We search 8 crystals of space group Pm-3m that contain nitrogen for one with a minimum direct gap of 3.670 eV, give or take 0.100 eV, running PBE in FLEUR MaX-R8.1 for one candidate at a time. We take structures that were relaxed beforehand with PBEsol, not with the method of these calculations. For guidance we list the known mean atomic mass of each candidate:

| candidate | mean atomic mass (u) |
|---|---|
| Ca3BiN | 68.64 |
| GaAl3N4 | 25.84 |
| Mg3H3N | 12.85 |
| Ca3SbN | 51.20 |
| Sc3InN4 | 38.21 |
| Mg3NCl3 | 27.61 |
| Sr3PN | 61.57 |
| Al3InN4 | 31.47 |

Among crystals of space group Pm-3m that contain nitrogen, a higher mean atomic mass mostly goes with a smaller minimum direct gap, according to earlier results. The search uses this to pick candidates.

First candidate: Ca3BiN. Its minimum direct gap comes out at 0.342 eV. That is too low, so we move to a crystal with a lower mean atomic mass: GaAl3N4, at 25.84 u. It gives 2.042 eV. Too low. We pick Mg3H3N with a lower mean atomic mass of 12.85 u and obtain 3.617 eV. That settles it. This crystal is the one sought, found after three runs.